Calculations with PBE, run in VASP 6.6.1, are used here to find the share of Ga replaced by Al that brings the mean nearest-neighbour distance of ScGaN2 (R-3m) to 2.145 Å within 0.003 Å. Here the choice is restricted: a run can be set up at 0, 33.3, 66.7 and 100 %, but nowhere else.

At 66.7 %, the starting point, the result is 2.130 Å.

That is too low, and one run does not show which way to go, so a second run is made at 0 %. It gives 2.188 Å.

With the target somewhere between the runs at 0 % and 66.7 %, a calculation at 33.3 % follows and yields 2.145 Å.

With that, the target of 2.145 Å is met within the tolerance after three runs.